The aim is to identify which of 10 films with (0001) faces has a minimum direct gap of 1.6 eV, within 0.1 eV. The minimum direct gap is calculated for one candidate at a time, using PBEsol in VASP 6.6.1. The mean nearest-neighbour distance of each candidate is known from earlier calculations and is listed below.

```
candidate        crystal structure                     film  mean nearest-neighbour distance (Å)
Na3Sb(0001)               P6_3/mmc                    4.7 Å                                3.043
K3Sb(0001)                P6_3/mmc                   16.0 Å                                3.519
Te(0001)                    P3_121                   11.9 Å                                3.049
AlCoO3(0001)                   R-3                    8.6 Å                                1.825
Sc2O3(0001)                  P-3m1                   11.1 Å                                2.105
Sc2Al8O15(0001)                  –  11 Å, Sc at the surface                                1.851
Al2O3(0001)                   R-3c                   17.4 Å                                1.828
Si2SeO3(0001)                    –   7 Å, Se at the surface                                1.696
SiO2(0001)                  P3_221                    5.4 Å                                1.578
GaP(0001)                     R-3m                    6.4 Å                                2.245
```

Among films with (0001) faces, a larger mean nearest-neighbour distance has mostly been found together with a smaller minimum direct gap in earlier results, and the search is directed accordingly. The first candidate is Sc2O3(0001), whose minimum direct gap comes out as 4.0 eV. The target has been exceeded, which calls for a larger mean nearest-neighbour distance. The next candidate is Te(0001), with 3.049 Å, and the result is 0.5 eV. The value lies below the target. The search therefore moves to GaP(0001), whose mean nearest-neighbour distance of 2.245 Å is smaller, and obtains 2.1 eV. Since the result exceeds the target, the next candidate should have a larger mean nearest-neighbour distance. Na3Sb(0001), at 3.043 Å, is selected and yields 0.6 eV. No candidate remains to be evaluated within the expected interval. The results obtained and the selection rule place the mean nearest-neighbour distance of the wanted crystal between 2.245 Å and 3.043 Å, and no untried candidate lies there. The nearest value found was 2.1 eV, for GaP(0001).